Crystals of two elements: selection by band gap

Candidates are drawn from 10 crystals of two elements, and for each in turn the band gap is calculated with revTPSS in VASP. The aim is a value of 0.681 eV, within 0.060 eV. The geometries were taken from an earlier relaxation with PBE+D3(BJ).

For all candidates the mean atomic mass is available in advance:

| candidate | structure | mean atomic mass (u) |
|---|---|---|
| GaS | P6_3mc | 50.89 |
| FeSe2 | Pa-3 | 71.26 |
| SnSe2 | CdI2 type | 92.22 |
| GaS | zinc blende | 50.89 |
| NiTe2 | P6_3/mmc | 104.63 |
| HfSe2 | P6_3/mmc | 112.14 |
| GaS | R3m | 50.89 |
| MoSe2 | R3m | 84.63 |
| Nb2O5 | P2_1/m | 37.97 |
| PtO2 | CdI2 type | 75.69 |

Earlier results for crystals of two elements show that those with a higher mean atomic mass mostly have a smaller band gap. This guides the choice of candidate. HfSe2 is taken first. Its band gap is 0.000 eV. The value lies below the target, so SnSe2, whose mean atomic mass of 92.22 u is lower, is calculated next, giving 0.366 eV. Drawing a straight line through the two latest results gives a mean atomic mass of roughly 75.08 u. PtO2, with 75.69 u, is nearest among those remaining and returns 1.464 eV. From the last two results, a linear estimate suggests a mean atomic mass of about 87.48 u. The remaining candidate nearest to this is MoSe2 (84.63 u), giving 0.719 eV. The result falls within the tolerance of the target, so this is the crystal being sought.